Locating the share of Zr replaced by Hf that sets the formation energy of Zr2Ga (I4/mcm)

Calculations with PET-OMAD-S in UPET were used to find the share of Zr replaced by Hf at which Zr2Ga (I4/mcm) has a formation energy of -0.505 eV/atom, within 0.003 eV/atom. Only the settings 0, 25, 50, 75 and 100 % can be computed.

The initial run at 50 % resulted in -0.474 eV/atom.

The value was too high, but one run cannot show the direction. We therefore ran a second calculation at 100 % and obtained -0.446 eV/atom.

Reversing the direction, we ran next at 0 %, which gave -0.504 eV/atom.

This lies within the tolerance of the target value. No further runs are needed.